### Dependence of the volume per atom of LiC (Immm) on the isotropic strain

Calculations with PBEsol, performed in the unnamed code, are used to find the isotropic strain at which LiC (Immm) has a volume per atom of 12.3 Å³, allowing a deviation of 0.2 Å³. Calculations are available only at the settings -4.52, 0, +0.52, +2.22 and +5.79 %.

The initial run is made at 0 % and gives 11.4 Å³.

It is established that a stretched lattice has more volume per atom. Since the value so far is too low, the search moved to +0.52 %, where the calculation gave 11.6 Å³.

A straight line fitted to the previous two runs crosses the target at about +2.34 %. The next calculation uses the closest available setting, +2.22 %, and yields 12.2 Å³.

This is close enough to the target of 12.3 Å³, and the search stops.